Which of 11 crystals that contain lutetium has a maximum zone-centre phonon frequency without LO shift of 663 cm⁻¹, within 30 cm⁻¹? We calculate the maximum zone-centre phonon frequency without LO shift one candidate at a time with PBEsol in VASP.

For each candidate, the volume per atom is known from earlier calculations and is listed below.

| candidate | volume per atom (Å³) |
|---|---|
| LuScInN3 (Imm2) | 12.3 |
| LuScO3 (P2_1/m) | 11.8 |
| LuRh3B (Pm-3m) | 14.0 |
| LuNi2B2C (I4/mmm) | 10.3 |
| LuTaO4 (P-4m2) | 10.8 |
| LuAl2 (cubic Laves) | 18.9 |
| RbLuSe2 (R-3m) | 28.5 |
| LuPd2Sb (Heusler) | 18.4 |
| Lu2MgTiO6 (P4/mmm) | 11.0 |
| LuYCuOs (F-43m) | 18.7 |
| LuScNi2Sb2 (R3m) | 19.0 |

For crystals that contain lutetium, a lower maximum zone-centre phonon frequency without LO shift has mostly been found together with a larger volume per atom, and the selection relies on this.

1. Starting with RbLuSe2, we obtain a maximum zone-centre phonon frequency without LO shift of 174 cm⁻¹.
2. Too low: the next candidate needs a smaller volume per atom. LuScNi2Sb2, at 19.0 Å³, yields 250 cm⁻¹.
3. This is too low, so a crystal with a smaller volume per atom follows: LuScInN3, with 12.3 Å³. It gives 540 cm⁻¹.
4. The value is too low. Next comes LuNi2B2C, with a smaller volume per atom of 10.3 Å³, giving 1310 cm⁻¹.
5. Drawing a straight line through the last two results suggests a volume per atom near 12.0 Å³. The nearest remaining candidate is LuScO3 (11.8 Å³), giving 677 cm⁻¹.

After five runs, this crystal is identified as the one sought.